Using UPET with PET-OMat-S+D3(BJ), we calculate the formation energy of one candidate at a time until one of the 9 crystals of space group R3m that contain selenium comes within 0.02 eV/atom of -0.39 eV/atom. Before starting, it helps to look at what is already known. The mean nearest-neighbour distance of each candidate has been calculated before and is given below.

\begin{tabular}{lr}
\hline
candidate & mean nearest-neighbour distance (Å) \\
\hline
Cd7Se2S5 & 2.5586 \\
WSe2 & 2.5354 \\
ZnSnSe2 & 2.5647 \\
SbAsTeSe2 & 2.7833 \\
Zn2TeSe & 2.4995 \\
Zn7Se2S5 & 2.3490 \\
Al2SeS & 2.3842 \\
Hg7Se2S5 & 2.5833 \\
TaCu3SeS3 & 2.3302 \\
\hline
\end{tabular}

For crystals of space group R3m that contain selenium, earlier results give a useful rule: the mean nearest-neighbour distance and the formation energy mostly rise together, so a larger mean nearest-neighbour distance points to a higher formation energy. We let this guide the search. The first candidate is WSe2, and its formation energy comes out as -0.55 eV/atom. That is too low, so we turn to a crystal with a larger mean nearest-neighbour distance: Hg7Se2S5, with 2.5833 Å. It gives -0.18 eV/atom. Fitting a straight line through the last two points, we aim for a mean nearest-neighbour distance of about 2.5561 Å. That leads us to Cd7Se2S5 (2.5586 Å), which gives -0.64 eV/atom. Since we are below the target, we move to a larger mean nearest-neighbour distance. The candidate is ZnSnSe2 (2.5647 Å), and it gives -0.40 eV/atom. With -0.40 eV/atom, ZnSnSe2 is within range of -0.39 eV/atom. The search took four runs.